# Sb2Te2Se (R-3m): setting the strain normal to the plane through the choice of biaxial strain in the (0001) plane

The question is at which biaxial strain in the (0001) plane the strain normal to the plane of Sb2Te2Se (R-3m) reaches −2.1 %, within 0.2 %. I approached it with LDA calculations in CP2K. Runs are possible at -2, -1, +1 and +2 % and at no other settings.

At +1 %, the calculation gives −1.1 %.

At this point the result is too high. It is known that a crystal that is stretched in a plane usually gets thinner across it, so the search moves to +2 %. This gives −2.2 %.

The result is within the tolerance, which ends the search after two runs.